Question: which of 12 crystals of two elements has a minimum direct gap of 3.496 eV, within 0.100 eV? We calculate the minimum direct gap with r2SCAN+D3(BJ) in GPAW, one candidate at a time. The geometries come from an earlier relaxation with r2SCAN, not from the method used for the values. The mean atomic mass is known for all candidates. Here it is:

```
candidate     structure  mean atomic mass (u)
K3P               Fm-3m                    37
Ca2Si      antifluorite                    36
Rb2S       antifluorite                    68
SiO2             P6_222                    20
SiC            wurtzite                    20
Ga2Se3             Imm2                    75
Li2S              Pn-3m                    15
Mg2Pb      antifluorite                    85
BAs         zinc blende                    43
Cs2S3            Cmc2_1                    72
BCl3             P6_3/m                    29
Na2Se      antifluorite                    42
```

The choice is guided by earlier results for crystals of two elements, in which a higher mean atomic mass mostly meant a smaller minimum direct gap. First candidate: Cs2S3. Its minimum direct gap comes out at 1.712 eV. Too low, so we go to a lower mean atomic mass: BAs (43 u), which gives 3.451 eV. That fits, so the search stops with this crystal after two runs.